### Searching films that contain molybdenum for a given surface energy

Here the aim is to find, among 13 films that contain molybdenum, one with a surface energy of 3.433 J/m², within 0.080 J/m². The calculations use PET-OMAD-S in UPET 0.3.1 and cover one candidate at a time.

For each candidate, the mean nearest-neighbour distance is already known from earlier calculations. The following table gives these values.

```
candidate	crystal structure	film	mean nearest-neighbour distance (Å)
Ti2VMoN2(100)	Imm2	4.0 Å	1.97
TaW2Mo2(010)	Fmm2	9.1 Å	2.68
MoSi2(11-20)	P6_222	8.4 Å	2.50
TiAl6Mo(010)	C2/m	9.5 Å	2.64
Ta5W4Mo(101)	P4/mmm	12.6 Å	2.70
WMo(001)	P2_1/m	15.4 Å	2.63
RuMo(11-20)	WC type	9.6 Å	2.60
MoP2(010)	Cmc2_1	5.6 Å	2.27
TaMoCN(11-20)	P-6m2	10.8 Å	2.04
LiMoC2(11-20)	R-3m	7.7 Å	1.94
WMoO4(010)	Cmmm	10.5 Å	1.94
TaMo(100)	Cmmm	8.1 Å	2.67
TiMoSi2(110)	P2_1/m	9.2 Å	2.44
```

Earlier results for films that contain molybdenum show that those with a larger mean nearest-neighbour distance mostly have a higher surface energy. This guides the choice.

1. The search begins with MoSi2(11-20), which gives 2.279 J/m².
2. This falls short of the target. The next crystal, Ta5W4Mo(101), has a larger mean nearest-neighbour distance of 2.70 Å. Its result is 3.454 J/m².

This is the crystal that was looked for. The search ends here.